### Determination of the biaxial strain in the (001) plane required for a target in-plane stress in MgZn2O3 (Imm2)

For MgZn2O3 (Imm2), the biaxial strain in the (001) plane required to bring the in-plane stress to -1.845 GPa, within 0.200 GPa, was established by a series of PBEsol calculations with Quantum ESPRESSO 7.5. Runs can be performed only at the settings -1.6, -0.8, +0.8 and +1.6 %, and no intermediate values are accessible.

The first calculation, performed at -0.8 %, yielded -0.692 GPa.
The value obtained so far was too high. Since more stretching needs more tensile stress, the search moved to -1.6 %, which gave -1.792 GPa.
The target of -1.845 GPa is thus met within the tolerance, and the search was concluded after two runs.